## A crystal with a given density among crystals that contain selenium

Among 10 crystals that contain selenium, one with a density of 6.1 g/cm³ (tolerance 0.2 g/cm³) is sought. Each candidate is calculated in turn with rev-vdW-DF2 in Quantum ESPRESSO. Known mean atomic mass of each candidate:

| candidate | structure | mean atomic mass (u) |
|---|---|---|
| Nb2SeS3 | P3m1 | 60 |
| Al2TeSe | P3m1 | 65 |
| TiMoSe4 | P-6m2 | 77 |
| Al2TeSe | P-3m1 | 65 |
| RhAsSe3 | C2/m | 83 |
| Hf3NbTe6Se2 | P3m1 | 129 |
| Mo2Te3Se | Imm2 | 109 |
| PdTeSe | P3m1 | 104 |
| TiSnSe4 | P-3m1 | 80 |
| Mo4Te5Se3 | P3m1 | 105 |

Earlier results for crystals that contain selenium show that those with a higher mean atomic mass mostly have a higher density. This guides the choice. The first run, for PdTeSe, gives 7.8 g/cm³. To come down, the search turns to a lower mean atomic mass: TiSnSe4 (mean atomic mass 80 u) yields 5.5 g/cm³. A straight line through the last two results puts the target at a mean atomic mass of about 86 u. Nearest among those left is RhAsSe3 (83 u), which gives 6.1 g/cm³. This crystal is therefore the answer, found after three runs.